## Searching crystals of space group Pmn2_1 for a target minimum optical phonon frequency

For 13 crystals of space group Pmn2_1, PET-MAD-S 1.6+D3(BJ) calculations in UPET determine the minimum optical phonon frequency one crystal at a time until one matches 32.0 cm⁻¹ within 4.0 cm⁻¹. From earlier calculations, the bulk modulus of every candidate is known:

```
candidate	bulk modulus (GPa)
ZrTiPt2Si2	179.52
LiAgH2	43.02
MoTeSe	33.90
RuAsP	151.66
WMoTe2Se2	40.07
Sn2BrN	28.40
Sb2SeSI2	20.54
NbIr2BiS8	37.87
In4Se3S	29.45
NbVO5	116.41
IrPS	193.21
WMoSe3S	42.72
NbIrS	157.09
```

In earlier results, crystals of space group Pmn2_1 whose bulk modulus is higher mostly show a minimum optical phonon frequency that is higher. The choice of candidates relies on this. WMoTe2Se2 comes first and gives a minimum optical phonon frequency of 17.2 cm⁻¹. Since the value is too low, we move to a higher bulk modulus and calculate LiAgH2 (43.02 GPa), which yields 31.3 cm⁻¹. This crystal reaches the target of 32.0 cm⁻¹ within the tolerance, and the search stops.